### A search among crystals of space group P4/mmm for a given maximum zone-centre phonon frequency without LO shift

The goal is a maximum zone-centre phonon frequency without LO shift of 160 cm⁻¹, within 7 cm⁻¹, among 11 crystals of space group P4/mmm. The candidates are calculated one by one with EAM in LAMMPS.

For each candidate, the mean nearest-neighbour distance is known from earlier work, and the table below summarises it.

| candidate | mean nearest-neighbour distance (Å) |
|---|---|
| CoMo3 | 2.684 |
| Au6PdPt | 2.844 |
| Fe6CoPt | 2.455 |
| TiTaAl5Co | 2.743 |
| NiCu2Pt | 2.524 |
| AgAu | 2.835 |
| Fe4Co5Ni | 2.449 |
| TiAg3 | 2.886 |
| AlFe2Co3 | 2.462 |
| Fe2Co2NiPt | 2.446 |
| Fe6CoPd5 | 2.618 |

Since earlier results for crystals of space group P4/mmm show that those with a larger mean nearest-neighbour distance mostly have a lower maximum zone-centre phonon frequency without LO shift, we let the mean nearest-neighbour distance guide which candidate comes next.

For Fe6CoPd5, the first candidate, the calculation yields 251 cm⁻¹.

That is too high, so a crystal with a larger mean nearest-neighbour distance is next: Au6PdPt, whose mean nearest-neighbour distance is 2.844 Å. It gives 141 cm⁻¹.

A straight line through the last two results puts the target at a mean nearest-neighbour distance of about 2.805 Å. Of the remaining candidates, AgAu comes nearest with 2.835 Å, and it gives 157 cm⁻¹.

This crystal therefore fulfils the search, which ends after three runs.